We calculate the maximum zone-centre phonon frequency without LO shift of 11 crystals of space group P-6 one after another, with r2SCAN in the unnamed plane-wave code, until one lands within 30 cm⁻¹ of 187 cm⁻¹. The table lists the mean nearest-neighbour distance of every candidate, taken from earlier calculations.

\begin{tabular}{lr}
\hline
candidate & mean nearest-neighbour distance (Å) \\
\hline
Ta2NbN3 & 2.08 \\
Ta2WN3 & 2.07 \\
Ge3Sn3N8 & 1.89 \\
CaMgGeSe3 & 2.68 \\
Ta2VN3 & 2.05 \\
CaHgGeSe3 & 2.61 \\
Hf3Sn3N8 & 2.03 \\
Hf3Si3N8 & 1.82 \\
Si3Ge3N8 & 1.76 \\
CaCuGeSe3 & 2.53 \\
CaZnGeSe3 & 2.66 \\
\hline
\end{tabular}

Earlier results for crystals of space group P-6 show a trend: as the mean nearest-neighbour distance grows, the maximum zone-centre phonon frequency without LO shift mostly falls. This trend steers the choice of the next candidate.

The search begins with Ta2VN3, whose maximum zone-centre phonon frequency without LO shift is 693 cm⁻¹.

The result exceeds the target. We move to a larger mean nearest-neighbour distance and pick CaHgGeSe3 (2.61 Å), which gives 322 cm⁻¹.

The value is too high. Next comes CaMgGeSe3, with a larger mean nearest-neighbour distance of 2.68 Å, and it gives 214 cm⁻¹.

The result matches the target of 187 cm⁻¹ within the tolerance. This is the crystal the search looks for.